Among 8 films with (010) faces, one is sought whose ionisation energy equals 7.8 eV, to within 0.1 eV. Candidates are calculated one after another with vdW-DF2, using SIESTA. The atomic positions and cell shapes were taken from earlier relaxations carried out with PBEsol.

Previous calculations have established the band gap of each candidate, and these values are summarized in the table.

| candidate | crystal structure | film | band gap (eV) |
|---|---|---|---|
| NaLiY2Se4(010) | C2/m | 10.1 Å | 1.4 |
| PdSeS(010) | P2_1/c | 5.7 Å | 0.6 |
| GaInN2(010) | Cm | 5.0 Å | 0.6 |
| Pb2O3(010) | Cmcm | 5.5 Å | 1.6 |
| CaCdS2O8(010) | Amm2 | 3.5 Å | 3.1 |
| YTaO4(010) | P2/c | 5.4 Å | 4.7 |
| KIO3(010) | P2_1/m | 12.7 Å | 3.4 |
| Ge3Sn(010) | P2_1/m | 8.2 Å, H-capped | 0.9 |

Prior results for films with (010) faces suggest that the ionisation energy is mostly higher where the band gap is larger, and the search makes use of this relation.

1. For Pb2O3(010), the first candidate, the ionisation energy is found to be 5.6 eV.
2. This result is too low, so a crystal with a larger band gap is taken next: YTaO4(010), whose band gap is 4.7 eV. It gives 7.8 eV.

The result matches the target of 7.8 eV, so this crystal is the one sought, found after two runs.